### Finding the strain along [0001] under uniaxial stress that gives Mg2ZnO3 (P-3m1) a target maximum zone-centre phonon frequency without LO shift

Goal: a maximum zone-centre phonon frequency without LO shift of 730 cm⁻¹ (tolerance 1 cm⁻¹) for Mg2ZnO3 (P-3m1), by adjusting the strain along [0001] under uniaxial stress. Method: rigid-ion Morse in LAMMPS 22 Jul 2025. My runs are restricted to a fixed set of settings, namely -3, -2, -1 and 0 %.

At 0 %, the first result was 713 cm⁻¹.

I started at the end of the available range and got a value that was too low. That leaves only the settings on one side, and I continued with -2 %, which gave 724 cm⁻¹.

The linear estimate from the two latest runs is -3.1 %. Taking the nearest setting, -3 %, I obtained 729 cm⁻¹.

The result lies within the tolerance of the target, so no further runs are needed.